We want the pressure at which MoSi2 (I4/mmm) has a basal-plane thermal expansion coefficient at 300 K of 6.13 ×10⁻⁶/K. A deviation of up to 0.09 ×10⁻⁶/K is acceptable. The calculations use PBEsol in VASP 6.6.1. Runs are available only at 0, 5, 10 and 15 GPa.

At 10 GPa, the first run yields 4.85 ×10⁻⁶/K.

This value is too low. One run does not show which way to go. So a second run is made at 0 GPa, and it gives 6.16 ×10⁻⁶/K.

The target was 6.13 ×10⁻⁶/K. This result lies within the tolerance, so we stop after two runs.